The question is which biaxial strain in the (001) plane gives SiGe2C (P-4m2) a strain normal to the plane of 2.707 %, allowing 0.200 %. It is settled by PET-OMat-S calculations in UPET. Runs exist for -3, -1.5, +1.5 and +3 % only.

The first run, at +3 %, gives −2.127 %.
At this point the value is too low. From physics, a crystal that is stretched in a plane usually gets thinner across it, so −1.5 % comes next, with a result of 1.263 %.
The last two runs, joined by a straight line, point to roughly −3.4 %. −3 % is the closest setting available and yields 2.577 %.
That result meets the target of 2.707 % within the tolerance, so no further runs are needed.